Using SIESTA 5.4.2 with LDA, we searched for the strain along [001] under uniaxial stress that brought the minimum direct gap of Sr2NbAlO6 (P4/mmm) to 1.20 eV, within a tolerance of 0.01 eV. The geometries were taken from an earlier relaxation with HSE06. Only the settings -2, -1, 0, +1 and +2 % were available for the calculations.

At −1 %, the initial run resulted in 1.11 eV. As the value lay below the target and its dependence on the setting was not yet known, a second point at 0 % was calculated. It gave 1.16 eV.

A straight line through the last two runs reached the target at about +0.8 %. The nearest available setting, +1 %, gave 1.20 eV. The target of 1.20 eV was thus met within the tolerance, and no further runs were made.

All runs described above are listed below in the order in which they were carried out.

| strain (%) | minimum direct gap (eV) |
|---|---|
| −1 | 1.11 |
| 0 | 1.16 |
| 1 | 1.20 |